# Screening crystals that contain nitrogen for a target formation energy

We want to find, among 10 crystals that contain nitrogen, one whose formation energy is -0.43 eV/atom to within 0.05 eV/atom. Each candidate is calculated in turn with rev-vdW-DF2 in Quantum ESPRESSO 7.5. Each candidate's mean atomic mass is known in advance, as shown in the following table.

```
candidate   structure  mean atomic mass (u)
B2SbN3           Fmm2                  30.9
HgPI2N           Amm2                  99.9
AlB3N4           Imm2                  14.4
BSbN2            P3m1                  40.1
InBN2              Cm                  38.4
GaBN2            Amm2                  27.1
AlInBN3          Cmcm                  32.4
AlB2N3       P6_3/mcm                  15.1
Al4In2SbN5       P3m1                  44.1
CdGeN2          P-6m2                  53.3
```

Earlier results for crystals that contain nitrogen show that those with a higher mean atomic mass mostly have a higher formation energy, and this guides which candidate to try next.

Starting with AlB3N4, the formation energy is -0.96 eV/atom.

Because the result is too low, we choose AlInBN3 next, whose mean atomic mass of 32.4 u is higher. Its value is -0.42 eV/atom.

With this result the search is complete, as this crystal is the one we set out to find.